Calculations with LDA in VASP are used to find the strain along [001] under uniaxial stress for which TiAg (P4/nmm) attains a uniaxial stress of 0.7 GPa, to within 0.1 GPa. The settings considered here are restricted to -1.5, -0.75, +0.75 and +1.5 %.

Starting at -0.75 %, the calculation gives -0.7 GPa.

It is known that more stretching needs more tensile stress. With the current value too low, the calculation was therefore repeated at +0.75 %, which yielded 0.7 GPa.

With this value, the target of 0.7 GPa is met within the tolerance, so the search was ended after two runs.